A target density among crystals that contain nickel

Among 13 crystals that contain nickel, we look for one with a density of 9.887 g/cm³, to within 0.300 g/cm³. Calculations use EAM in LAMMPS 22 Jul 2025, one candidate per run.

The table below gives the known mean atomic mass of every candidate.

\begin{tabular}{lrr}
\hline
candidate & structure & mean atomic mass (u) \\
\hline
Co3Ni3Cu2 & Pmm2 & 60.00 \\
Ta8Ni3Pt & Ibam & 151.56 \\
CoNi3 & I4/mmm & 58.75 \\
Al2Ni & antifluorite & 37.55 \\
Co3Ni3Pd & R3 & 65.61 \\
FeCo3Ni3Pd & P4mm & 64.39 \\
FeCoNiCu & Pmn2\_1 & 59.25 \\
CoNi2Cu4Pt & P4/mmm & 78.20 \\
FeNi2Cu & P2/m & 59.19 \\
Co3Ni3Pt2 & C2/m & 92.88 \\
CoNiPt4 & P4/nmm & 149.66 \\
CoNiPd2 & P-6m2 & 82.62 \\
CoNiPd & P-6m2 & 74.68 \\
\hline
\end{tabular}

Earlier results for crystals that contain nickel point to a trend. A higher mean atomic mass mostly comes with a higher density, so we pick candidates accordingly.

1. First up is FeCoNiCu, which gives 8.617 g/cm³.
2. That's too low, so next is a crystal with a higher mean atomic mass: Co3Ni3Pd, at 65.61 u. It gives 9.337 g/cm³.
3. The result is below the target, which points to a crystal with a higher mean atomic mass. For CoNiPd, with a mean atomic mass of 74.68 u, the value obtained is 9.861 g/cm³.

That matches the target within the tolerance. This crystal is the one we were looking for.